**Screening crystals that contain antimony for a specified band gap**

The aim here is to identify, among 11 crystals that contain antimony, a crystal whose band gap equals 1.370 eV within 0.050 eV. Candidates are calculated one after another with HSE06 in PySCF. The geometries were not optimised in this step, having previously been relaxed with r2SCAN. Each candidate is listed below with its mean atomic mass, which does not need to be calculated.

```
candidate	structure	mean atomic mass (u)
AlIn3Sb2As2	C2	95.60
NbFeSb	half-Heusler	90.17
Ga2SbAs	P-4m2	84.03
GeSb2Te4	I-4m2	118.08
AlGa3Sb4	Amm2	90.40
K3Sb	Fm-3m	59.76
InAlSb2	R3m	96.33
In3SbAs2	I-4m2	102.68
Al2In2SbAsP2	Pm	67.78
AlSb	wurtzite	74.37
YNiSb	half-Heusler	89.79
```

Among crystals that contain antimony, a higher mean atomic mass has in earlier results mostly gone together with a smaller band gap. The search draws on this tendency.

The first calculation, for In3SbAs2, gives a band gap of 0.000 eV. To raise the result, the search moves to a lower mean atomic mass, selecting K3Sb (59.76 u). The value obtained is 1.361 eV. The result matches the target of 1.370 eV, so this crystal is the one sought.